Using PBEsol in GPAW, we search for the strain along [110] under uniaxial stress at which the uniaxial stress of Cu2O (Pn-3m) equals 0.075 GPa within 0.020 GPa. The settings you can choose from are -2, -1, +1 and +2 %, and nothing in between can be run.

At -2 %, the first calculation gives -0.166 GPa. So far the value is too low. Since more stretching needs more tensile stress, the next run uses -1 %, which gives -0.085 GPa. A straight line through the last two runs reaches the target at about +1.0 %. The nearest available setting is +1 %, which gives 0.086 GPa. That meets the target of 0.075 GPa within the tolerance, and the search ends.